Finding a crystal with a specified elastic constant C11 among crystals with the cubic perovskite structure

We ask which of 13 crystals with the cubic perovskite structure has an elastic constant C11 of 226 GPa, within 10 GPa. We compute the elastic constant C11 for one candidate at a time with SevenNet-0 in SevenNet. Previous calculations provide the formation energy for all candidates. The table below collects them.

```json
[
  {"candidate": "TaHgO3", "formation energy (eV/atom)": -1.909},
  {"candidate": "CsNbSe3", "formation energy (eV/atom)": -0.756},
  {"candidate": "CaRuO3", "formation energy (eV/atom)": -1.679},
  {"candidate": "CsTlF3", "formation energy (eV/atom)": -2.189},
  {"candidate": "RbCdBr3", "formation energy (eV/atom)": -1.322},
  {"candidate": "MgTaO3", "formation energy (eV/atom)": -2.234},
  {"candidate": "BaTiO3", "formation energy (eV/atom)": -3.127},
  {"candidate": "SrHfO3", "formation energy (eV/atom)": -3.399},
  {"candidate": "ScFeS3", "formation energy (eV/atom)": -0.671},
  {"candidate": "RuPbO3", "formation energy (eV/atom)": -0.928},
  {"candidate": "CsGaCl3", "formation energy (eV/atom)": -1.471},
  {"candidate": "CsCdBr3", "formation energy (eV/atom)": -1.362},
  {"candidate": "HfSnO3", "formation energy (eV/atom)": -2.465}
]
```

Earlier results for crystals with the cubic perovskite structure show that a higher formation energy mostly goes with a lower elastic constant C11. This trend guides the choice of candidates.

We start with HfSnO3, which gives 319 GPa. Since the value is above the target, we try TaHgO3, with a higher formation energy of −1.909 eV/atom. This gives 313 GPa. This exceeds the target. The next candidate has a higher formation energy. We choose RbCdBr3, with −1.322 eV/atom, which yields 45 GPa. The last two results define a straight line. It meets the target at a formation energy of roughly −1.718 eV/atom. We take CaRuO3 (−1.679 eV/atom), the nearest candidate left, and obtain 222 GPa. The search is complete after four runs, as this crystal meets the target within the tolerance.